### Selecting from sheets that contain tin by minimum direct gap

Target: a minimum direct gap of 0.645 eV ± 0.040 eV, sought among 9 sheets that contain tin. Each candidate is a separate LDA calculation in CP2K. The candidates and their mean nearest-neighbour distances, as obtained in earlier calculations, are as follows:

| candidate | form | mean nearest-neighbour distance (Å) |
|---|---|---|
| CdSn3O4 | single layer | 2.1501 |
| TiSn2Se2S4 | single layer | 2.4848 |
| ZrSnSe3S | single layer | 2.5954 |
| SnSb2Te4 | 2 layers | 3.0322 |
| GeSnSe2S2 | single layer | 2.4920 |
| SnBiSbTe4 | 2 layers | 3.0508 |
| GeSn2S6 | single layer | 2.4355 |
| SnS2 | parallel, S over Sn | 2.5513 |
| ZrTiSnS6 | single layer | 2.4350 |

The choice was guided by earlier results for sheets that contain tin: where the mean nearest-neighbour distance is larger, the minimum direct gap is mostly smaller.

1. First candidate: SnS2, 1.487 eV.
2. With the result too high, the next choice is SnSb2Te4, which has a larger mean nearest-neighbour distance (3.0322 Å). The calculation gives 0.320 eV.
3. As the result falls short of the target, the next candidate has a smaller mean nearest-neighbour distance. ZrSnSe3S (2.5954 Å) yields 0.977 eV.

The search was closed at this point. Its rule, together with the values found so far, narrows the mean nearest-neighbour distance of the crystal sought to between 2.5954 Å and 3.0322 Å. None of the candidates still untried lies within that range, and the closest result remains SnSb2Te4's, at 0.320 eV.